The aim of this numerical experiment is to find the biaxial strain in the (0001) plane at which the mean nearest-neighbour distance of CrFeO3 (R-3) reaches 1.955 Å, within 0.002 Å, using r2SCAN calculations in the unnamed code. Runs are available at -2, -1, 0, +1 and +2 % and at no other setting.

The search opens with a run at 0 %, which gives 1.941 Å. As the current result is too low and stretching a crystal usually moves its atoms apart, the search continues on the side this indicates, with +2 %. That run gives 1.961 Å. From a straight line through the last two points, the target should lie at about +1.4 %. The closest setting that can be used is +1 %, which yields 1.951 Å. Since +1 % and +2 % are adjacent settings whose results bracket the target of 1.955 Å, and neither result falls within the tolerance, the search closes without success. The best available choice is +1 %, at 1.951 Å, and the straight line joining the two results meets the target at about +1.4 %.